**Screening crystals that contain zinc for a target minimum direct gap**

We are given 12 crystals that contain zinc and wish to find one whose minimum direct gap lies within 0.10 eV of 1.33 eV. The minimum direct gap is computed for a single candidate at a time, with HSE06 in VASP. The following table lists the volume per atom of the candidates, as found in earlier calculations.

| candidate | volume per atom (Å³) |
|---|---|
| TiZnO3 (I4/mcm) | 10.4 |
| ZnBeSe2 (Pmc2_1) | 19.9 |
| ScZn2PN4 (I-4) | 11.4 |
| MgZnSe2 (Pmc2_1) | 24.7 |
| ZnAlSbSe (R3m) | 26.4 |
| ZnSiSbP (I2_12_12_1) | 23.0 |
| ZnTe (P6_422) | 26.1 |
| ZnCu2GeSe4 (I-4) | 22.1 |
| ZnAg2SiTe4 (I-4) | 30.1 |
| MgZnS2 (P-4m2) | 21.3 |
| Cu2ZnSnS4 (I-4) | 20.2 |
| CsZnSb (P-6m2) | 37.0 |

Earlier results for crystals that contain zinc show that those with a larger volume per atom mostly have a smaller minimum direct gap. We use this to guide the choice.

1. Take ZnAlSbSe first. Its calculated minimum direct gap is 0.95 eV.
2. The target has not been reached, and so the next choice is MgZnSe2, with a smaller volume per atom (24.7 Å³). This gives 2.94 eV.
3. The straight line through the last pair of results reaches the target at a volume per atom of about 26.1 Å³. We therefore take ZnTe, whose volume per atom is 26.1 Å³, and find 1.29 eV.

So this is the crystal we were seeking, and no further candidates need be examined.